# Identifying a crystal with a specified band gap among crystals that contain potassium

The aim is to find which of 8 crystals that contain potassium has a band gap of 2.33 eV, within 0.10 eV. The band gap is calculated for one candidate at a time with WC in Quantum ESPRESSO. The calculations used crystal structures relaxed with PBEsol. The following table gives the known mean atomic mass of every candidate.

```
candidate    structure  mean atomic mass (u)
KTaO3             Cmmm                  53.6
KGaSiO4           P6_3                  28.7
KNaGa2Te4         I422                  89.0
KLiWCl6          F-43m                  49.2
KTeCN             Pbcm                  48.2
CsKAgBiI5Br       Imm2                 120.3
K4PbO4             P-1                  47.5
KFe2Sb2         I4/mmm                  78.9
```

For crystals that contain potassium, earlier results indicate that the band gap is mostly smaller when the mean atomic mass is higher. This rule guided the next choice.

The first calculation is for KFe2Sb2 and gives 0.00 eV.

The value is under the target. Next is KGaSiO4, whose mean atomic mass is lower, at 28.7 u. The result is 4.00 eV.

A straight line through the last two results puts the target at a mean atomic mass of about 49.7 u. Of the crystals left, KLiWCl6 comes nearest, at 49.2 u, and gives 0.00 eV.

From the last two results, a linear estimate gives roughly 37.3 u for the mean atomic mass. The candidate left that comes nearest is K4PbO4 (47.5 u). It gives 1.83 eV.

Based on the results and the rule used to guide the search, the crystal sought should have a mean atomic mass between 28.7 u and 47.5 u. None of the remaining candidates falls within these limits, so the search was stopped. The nearest value came from K4PbO4 (1.83 eV).